# Which of the crystals that contain aluminium has the wanted minimum direct gap

Among 13 crystals that contain aluminium, we looked for one with a minimum direct gap of 0.53 eV, allowing 0.07 eV, and evaluated the candidates one by one with LDA in GPAW. All structures were relaxed with rev-vdW-DF2 before these calculations. Below, each candidate is shown with its known mean atomic mass.

```
candidate,structure,mean atomic mass (u)
AlGa3B2N6,Cm,28
AlB3As2N2,Pmm2,30
AlIn2N3,Cmcm,50
AlBN2,Cmm2,16
AlBN2,P-62m,16
AlGaBN3,P3m1,25
AlBN2,Pmma,16
Al2B3PN4,Cm,17
AlInBN3,Cmcm,32
AlB3As4,Pmm2,45
AlB3N4,P-6m2,14
AlB2N3,Amm2,15
AlBiO3,P4mm,57
```

Earlier results for crystals that contain aluminium show that those with a higher mean atomic mass mostly have a smaller minimum direct gap, which guides the choice among these candidates.

The search began with AlGaBN3, with a result of 1.82 eV. This is too high, so we turned to a crystal with a higher mean atomic mass: AlIn2N3, whose mean atomic mass is 50 u, gives 0.57 eV. This lies within the tolerance around the target of 0.53 eV, so this crystal is the one sought, found after two runs.